Search over pressure for CsRbPtCl6 (F-43m). Target band gap: 1.290 eV within 0.030 eV. Each run is a PBEsol calculation in GPAW. The available settings are 0, 2, 4 and 8 GPa. No others can be run.

At 0 GPa, the first calculation gives 1.877 eV.
Run one was at an extreme setting. The value was above the target. Only one direction is left to search. 2 GPa was tried next. Result: 1.647 eV.
By a straight line through the last two results, the target lies near 5.1 GPa. 4 GPa is the closest setting available. It yields 1.494 eV.
A straight line through the last two runs reaches the target at about 6.7 GPa. The nearest available setting is 8 GPa. It gives 1.286 eV.
The target was 1.290 eV. This result is within the tolerance. No further runs are needed.